Calculations with r2SCAN in VASP were used to establish the biaxial strain in the (0001) plane at which YSc2InO6 (R3) attained a mean nearest-neighbour distance of 2.112 Å, with a tolerance of 0.001 Å. The grid of settings comprised 0, +0.5, +1 and +1.5 % only.

The search began at 0 %, where the value was 2.094 Å. The value obtained so far was too low. Since stretching a crystal usually moves its atoms apart, the next run used +0.5 %, which gave 2.100 Å.

A straight line through the last two runs reached the target at about +1.50 %. The nearest available setting was +1.5 %, which gave 2.112 Å. The run at +1.5 % gave 2.112 Å, which met the target of 2.112 Å.